**Adjustment of the strain along [110] under uniaxial stress for a chosen volume per atom of AlGa2As3 (I-4m2)**

Calculations with SevenNet at the SevenNet-l3i5+D3(BJ) level were used to find the strain along [110] under uniaxial stress for which the volume per atom of AlGa2As3 (I-4m2) lies within 0.008 Å³ of 22.964 Å³. Only a fixed set of settings could be run, namely 0, +1, +2 and +3 %.

I began at +2 %, which gave 23.076 Å³. It is known that stretching a crystal usually gives it more volume. Because the current value was too high, this pointed to +1 % as the next setting, and the run there gave 23.024 Å³. From a straight line through the previous two runs, I estimated about -0.2 %. The nearest setting available was 0 %, where the value came out as 22.968 Å³. This is within the tolerance, so the search ended there after three runs.